The question is which of 13 crystals of space group P-3m1 has a volume per atom of 24.6 Å³, within 0.5 Å³. The volume per atom is calculated for one candidate at a time with SevenNet-l3i5+D3(BJ) in SevenNet 0.13.0. The table below lists the mean atomic mass, already known, for each candidate.

```
candidate     mean atomic mass (u)
Hf3Se2S4                     91.29
La2O3                        65.16
HfSn3Se8                     97.20
AlGaCu2O4                    35.97
Sc2O3                        27.58
Sr5Ta2Nb2O15                 51.07
W2Se3S                      106.11
Y2O3                         45.16
Mg2Al2Se5                    55.27
ZrTiS4                       44.56
AlInCu2O4                    41.61
ZrHf4Se10                   106.33
LaScAl2O6                    33.38
```

For crystals of space group P-3m1, earlier results point to a link: a higher mean atomic mass usually comes with a larger volume per atom. The search uses this as a guide.

The first candidate is Mg2Al2Se5, with a volume per atom of 22.9 Å³. Since the result is below the target, the next candidate has a higher mean atomic mass. The choice is La2O3 (65.16 u), which gives 16.2 Å³. This does not follow the rule of thumb: La2O3 lies further from the target than before, so more than the mean atomic mass is involved. The search continues. With the result too low, W2Se3S is chosen for its higher mean atomic mass of 106.11 u. It yields 19.3 Å³. Too low. Next comes ZrHf4Se10, whose mean atomic mass is higher, at 106.33 u, and its result is 24.5 Å³. That value lies close enough to 24.6 Å³, and this crystal ends the search after four runs.